Selecting from crystals of two elements by volume per atom

Among 12 crystals of two elements, we seek one with a volume per atom of 32.2 Å³ ± 0.7 Å³, computing candidates in turn with BEEF-vdW using VASP 6.6.1.

For guidance, the mean atomic mass of each candidate is listed:

| candidate | mean atomic mass (u) |
|---|---|
| CdO (rock salt) | 64.2 |
| ScF3 (ReO3 type) | 25.5 |
| SnO (P4/nmm) | 67.4 |
| ScS (rock salt) | 38.5 |
| HfS2 (CdI2 type) | 80.9 |
| BaS (rock salt) | 84.7 |
| GaAs (wurtzite) | 72.3 |
| AlRu (CsCl type) | 64.0 |
| InTe (rock salt) | 121.2 |
| BaO2 (I4/mmm) | 56.4 |
| GaAs (zinc blende) | 72.3 |
| BeTe (zinc blende) | 68.3 |

Earlier results for crystals of two elements show that a higher mean atomic mass mostly goes with a larger volume per atom, which guides the choice.

The first candidate, AlRu, gives 13.6 Å³. Since the value lies below the target, we turn to InTe, whose mean atomic mass is higher at 121.2 u. It gives 32.5 Å³. With this result, the crystal matching 32.2 Å³ is found.